The target is a density of 2.6 g/cm³, with a tolerance of 0.3 g/cm³, and the candidates are 12 crystals that contain oxygen. Their density is calculated individually with SCAN in VASP. The following table lists the candidates together with the mean atomic mass of each, already known.

```
candidate	structure	mean atomic mass (u)
IrO2	rutile	74.74
InHgSnO4	Pmc2_1	71.16
TaPbO3	cubic perovskite	87.23
HfGe2SnO8	Cmmm	47.54
Ba3ZrTi2O9	P4mm	49.53
Hf2InAgO6	P4/mmm	67.57
Li2AlRhO4	P-3m1	25.97
GePbO4	Cmmm	57.30
B6O	R-3m	11.55
KCdCO3F	P-6m2	32.93
SiGeO4	F-43m	27.45
NaGeNO	R3m	31.41
```

In earlier results for crystals that contain oxygen, the mean atomic mass and the density mostly rise together, a higher mean atomic mass corresponding to a higher density. This trend directs the search.

For InHgSnO4, the first candidate, the calculation gives 8.6 g/cm³.

Too high a result calls for a lower mean atomic mass. The candidate SiGeO4, at 27.45 u, gives 2.4 g/cm³.

This crystal is therefore the one sought, and the search ends.